We want the biaxial strain in the (001) plane that brings the band gap of SrF2 (fluorite) to 6.681 eV, to within 0.009 eV. Calculations with PBE in VASP 6.6.1 are used to find it. The available settings are 0, +0.5, +1 and +1.5 %. Calculations at any other setting cannot be requested.

The first run, at 0 %, gives 6.739 eV.

With the first result too high and the first setting already at the edge of the range, there is only one direction left to search. Running +1 % next gives 6.614 eV.

A straight line through the last two runs reaches the target at about +0.46 %. The nearest setting available is +0.5 %, which gives 6.677 eV.

Since this is close enough to 6.681 eV, within the tolerance, no further runs are needed. The search took three runs in total.